Finding the share of Ge replaced by Al that gives RuGe (CsCl type) a chosen longitudinal speed of sound

The question was at which share of Ge replaced by Al the longitudinal speed of sound of RuGe (CsCl type) reached 5.687 km/s, within 0.060 km/s. We answered it with PBE calculations in the unnamed code. The available settings were 0, 25, 50, 75 and 100 %. No others could be used.

A first run at 0 % came out at 5.429 km/s. The first run sat at the edge of the available settings, and its value came out too low. That left one side to search. 50 % came next and gave 6.129 km/s. From the last two runs, a straight line gave about 18 %. We took 25 %, the closest available. It gave 5.689 km/s. The result was close enough to the target of 5.687 km/s. The search ended after three runs.

The table shows each run in turn, from the first to the last.

\begin{tabular}{lr}
\hline
share replaced (\%) & longitudinal speed of sound (km/s) \\
\hline
0 & 5.429 \\
50 & 6.129 \\
25 & 5.689 \\
\hline
\end{tabular}